Our aim is a crystal with an elastic constant C11 of 92 GPa, within 20 GPa, among 12 crystals that contain boron. We calculate candidates one after the other with r2SCAN in VASP. Earlier calculations provide the formation energy of each candidate, listed below.

```
candidate  structure  formation energy (eV/atom)
InBAsN          P3m1                     -0.1679
SrB6           Pm-3m                     -0.5259
VB2           P6/mmm                     -0.7699
GaBP2           P3m1                     -0.2155
In2BAsP2        P3m1                      0.0391
GaBN2          P-4m2                     -0.6664
AlBSbP          P3m1                     -0.1515
ScB2          P6/mmm                     -0.9008
AlB2PN2         P3m1                     -0.7283
B3P2N           P3m1                     -0.3194
YB2C2         P4/mbm                     -0.5903
HfB2          P6/mmm                     -1.0835
```

For crystals that contain boron, earlier results show that the elastic constant C11 mostly falls as the formation energy rises, with a higher formation energy giving a lower elastic constant C11. This steers the search.

For HfB2, the first candidate, we get 626 GPa. The result is too high, so we move to a crystal with a higher formation energy: InBAsN, with -0.1679 eV/atom. It gives 233 GPa. The last value lies above the target, so the next candidate needs a higher formation energy. We choose In2BAsP2 (0.0391 eV/atom), which gives 84 GPa. This is the crystal in question, and the search ends after three runs.